Here is our question. At which thickness of a hydrogen-capped film with (10-10) faces does the ionisation energy of SiC (wurtzite) reach 5.072 eV, within 0.006 eV? We answer it with PBE calculations in VASP. All structures had been relaxed in advance. That relaxation used LDA, a different method. Only the following settings can be chosen for a run: 5.3, 8, 10.6 and 13.3 Å.

Our starting point is 8 Å. There the calculation gives 5.000 eV. This value is too low. One run does not tell us which way to go. So we make a second run at 5.3 Å, which gives 5.074 eV. This is within the tolerance. So the search stops here.